We looked for the pressure at which MgCu2SiO4 (P-3m1) has a lattice parameter a of 2.93 Å, to within 0.01 Å, using rigid-ion Morse in LAMMPS 22 Jul 2025. Calculations could be set up at 0, 2, 4 and 6 GPa and at no other settings.

The search began at 0 GPa. The result was 2.98 Å.

Because pressure usually shortens the lattice parameters and the last result was too high, the next setting followed directly: 4 GPa. Its run gave 2.95 Å.

From a linear estimate through the last two runs, the target lay at about 6.7 GPa. We ran the nearest available setting, 6 GPa, and got 2.93 Å.

This was close enough to 2.93 Å, which ended the search after three runs.